The goal is a Drude plasma energy of 8.663 eV for Ru (hcp), with a tolerance of 0.010 eV. We vary the strain along [1-100] under uniaxial stress and calculate each case with PBEsol in VASP. The choice is restricted. Runs are possible at 0, +1.2, +2.4 and +3.6 %, and not at values in between.

At +1.2 %, the starting point, the value comes out as 8.839 eV. That is too high. One run does not show which way to go, so a second run follows at +3.6 %. It gives 8.667 eV. This is within the tolerance of the target, so the search ends after two runs.